Among 11 crystals that contain scandium, we look for a band gap of 3.09 eV within 0.20 eV, running r2SCAN calculations in GPAW for one candidate at a time. These calculations start from structures that we relax beforehand with PBEsol. We already know the mean atomic mass of all candidates, as the following table shows.

```
candidate          mean atomic mass (u)
ScAlO3 (I4/mcm)                    24.0
ScAlSi2O7 (C2)                     21.8
LiScTe2 (R-3m)                     76.8
ScAgO2 (I4_1/amd)                  46.2
Sc2TaVAl2As2 (Pm)                  65.7
ScAlCu2O4 (C2/m)                   32.9
ScAlN2 (R-3m)                      25.0
Sc2TaNbO8 (P1)                     41.0
ScSb (rock salt)                   83.4
Sc2GaN3 (P-3m1)                    33.6
LaScO3 (P3m1)                      46.4
```

Among crystals that contain scandium, a higher mean atomic mass mostly goes with a smaller band gap, according to earlier results. The search uses this to pick candidates.

1. Our first calculation, for Sc2GaN3, yields a band gap of 1.18 eV.
2. The last value lies below the target, so the next candidate needs a lower mean atomic mass. We choose ScAlSi2O7 (21.8 u), which gives 5.34 eV.
3. A linear estimate from the last two results suggests a mean atomic mass of roughly 28.2 u. The closest remaining candidate is ScAlN2, with 25.0 u, whose calculation yielded 1.20 eV.
4. We are below the target and move to a lower mean atomic mass: ScAlO3, at 24.0 u, yields 3.18 eV.

This crystal is the one the search looks for, so it ends here.